We used VASP with TPSS to work out which pressure gave Cu2O (Pn-3m) a density of 6.381 g/cm³, allowing 0.030 g/cm³ either way. Only the settings 0, 4, 8 and 16 GPa are admissible for the calculations.

We started at 0 GPa and got 6.033 g/cm³. At this point the value was too low. We knew that pressure raises the density, so we moved to 4 GPa, which gave 6.223 g/cm³. A straight line through the last two runs reached the target at about 7.3 GPa. The nearest setting available was 8 GPa, and it gave 6.394 g/cm³. That fell inside the tolerance, and we were done after three runs.